Selecting a crystal from crystals of space group Amm2 by its band gap

The task is to identify, among 15 crystals of space group Amm2, a crystal whose band gap equals 2.308 eV within 0.100 eV. Calculations are performed with PBE in Quantum ESPRESSO for one candidate at a time.

Values of the formation energy from earlier calculations are available for all candidates and are listed below.

| candidate | formation energy (eV/atom) |
|---|---|
| Ba2HfTiO6 | -3.231 |
| Fe2CoNiPd2 | -0.034 |
| Ba2ZrTiO6 | -3.191 |
| Zr3TiO8 | -3.252 |
| KScTi2O6 | -2.882 |
| WMoSi2Ge2 | -0.197 |
| Ba3ZrNbSnO9 | -2.722 |
| BaCaZr2O6 | -3.217 |
| Ba3Ti2SnO9 | -2.775 |
| Hf5TaN6 | -1.585 |
| AlIn3P2N2 | -0.089 |
| NbWMoC3 | -0.187 |
| Ti3Co2NiSi3 | -0.779 |
| MgZnO2 | -1.984 |
| NbV3O10 | -2.335 |

The choice of candidate follows a trend seen in earlier results for crystals of space group Amm2: where the formation energy is higher, the band gap is mostly smaller.

1. We begin with AlIn3P2N2, and the calculation gives 0.000 eV.
2. Because the last result is too low, we move to MgZnO2, whose formation energy of -1.984 eV/atom is lower. The calculation yields 1.703 eV.
3. The straight line through the last two results hits the target near -2.657 eV/atom in formation energy. Of the crystals left, Ba3ZrNbSnO9 is nearest, with -2.722 eV/atom. It comes out at 0.000 eV.
4. With Ba3ZrNbSnO9 the value moved in the wrong direction, so the formation energy alone does not decide the result. Nevertheless, the search is continued. To raise the value toward the target, a crystal with a lower formation energy is chosen next: Ba2HfTiO6, at -3.231 eV/atom, which gives 2.874 eV.
5. From the last two results on a straight line, the target lies at about -3.131 eV/atom in formation energy. The run on Ba2ZrTiO6 (-3.191 eV/atom) gives 2.809 eV.
6. To bring the value down toward the target, a crystal with a higher formation energy is chosen next: Ba3Ti2SnO9, at -2.775 eV/atom, which gives 2.360 eV.

This crystal thus meets the target within the tolerance, which concludes the search after six runs.